The question is which of 12 crystals that contain germanium has an elastic constant C13 of 29.8 GPa, within 4.0 GPa. The elastic constant C13 is calculated with PBEsol in VASP, one candidate at a time.

Here is the formation energy for each candidate, taken from earlier calculations:

| candidate | structure | formation energy (eV/atom) |
|---|---|---|
| Zn4SiGeO8 | I-4 | -1.8558 |
| SiGe | wurtzite | 0.0264 |
| HgGeTeS | P4/mmm | -0.0251 |
| ZrNiGe2 | P4/nmm | -0.6620 |
| GeCS4 | I-4 | 0.0678 |
| MgAl2GeN4 | I-4 | -1.0692 |
| Cu2HgGeTe4 | I-42m | -0.0868 |
| PdGeO2 | P4/mmm | -0.4440 |
| Si2GeC3 | P3m1 | -0.0476 |
| KNaAl2Ge2 | P4mm | -0.1931 |
| CsGeI3 | R3m | -1.0156 |
| HfTiGe | P4/nmm | -0.4544 |

Going by earlier results for crystals that contain germanium, those with a higher formation energy mostly have a lower elastic constant C13. This guides which one to try.

A first run on HfTiGe yields 79.7 GPa. With the last result too high, GeCS4 follows (formation energy 0.0678 eV/atom, which is higher), and it gives 31.2 GPa. It falls within the tolerance, so the crystal has been found.